Screening crystals of two elements for band gap

Which of 8 crystals of two elements has a band gap of 2.562 eV, to within 0.100 eV? The band gap is obtained candidate by candidate from MGGAC calculations in VASP 6.6.1. A relaxation with r2SCAN+D3(BJ) preceded these calculations and supplied the crystal structures. For each candidate, the mean atomic mass is available in advance:

```
candidate  structure  mean atomic mass (u)
InS            P-6m2                 73.44
SnF4            C2/c                 38.94
BiS2            C2/m                 91.03
Te2C          rutile                 89.07
InSe             R3m                 96.90
CO2           rutile                 14.67
SeO2            Aea2                 36.99
PbF4            C2/c                 56.64
```

Earlier calculations on crystals of two elements indicate that mean atomic mass and band gap mostly move in opposite directions: a higher mean atomic mass usually accompanies a smaller band gap. The candidates are chosen accordingly.

Te2C is taken first and gives 1.060 eV. As the result falls short of the target, the next candidate has a lower mean atomic mass. This is InS, at 73.44 u, which gives 1.901 eV. Joining the two latest results by a straight line gives a mean atomic mass of roughly 61.16 u for the target. Among those left, PbF4 (56.64 u) is nearest, and its result is 2.554 eV. This crystal is therefore the one sought, and the search ends.